# A crystal with a set Fermi velocity, chosen from crystals that contain molybdenum

The Fermi velocity of 13 crystals that contain molybdenum is calculated one by one with LDA in VASP until one comes within 0.200 ×10⁵ m/s of 7.270 ×10⁵ m/s. All structures used here had first been relaxed with PBE.

For every candidate, the mean atomic mass is known in advance. The values are as follows.

| candidate | structure | mean atomic mass (u) |
|---|---|---|
| MoP | WC type | 63.5 |
| WMo | P2_1/m | 139.9 |
| TiMoC | P3m1 | 51.9 |
| MoSiGe | I4mm | 65.6 |
| HfMoN2 | P-3m1 | 75.6 |
| TiMo | Cmmm | 71.9 |
| TiFe2Mo | P4/mmm | 63.9 |
| NbWMo2 | Cmm2 | 117.2 |
| TaMoCN | P3m1 | 75.7 |
| TaMoN2 | P-3m1 | 76.2 |
| HfMoN2 | P-6m2 | 75.6 |
| VMoN2 | P4/mmm | 43.7 |
| TiMoN2 | P-3m1 | 43.0 |

In earlier results for crystals that contain molybdenum, a higher Fermi velocity is mostly found together with a higher mean atomic mass. This helps in picking the next candidate.

The first candidate is TiMoC, and its Fermi velocity comes out as 2.017 ×10⁵ m/s. This is below the target, and NbWMo2 is chosen next for its higher mean atomic mass of 117.2 u. It yields 6.921 ×10⁵ m/s. With the value too low, a candidate with a higher mean atomic mass follows. WMo, whose mean atomic mass is 139.9 u, gives 7.204 ×10⁵ m/s. This is the crystal sought, since its result meets the target of 7.270 ×10⁵ m/s.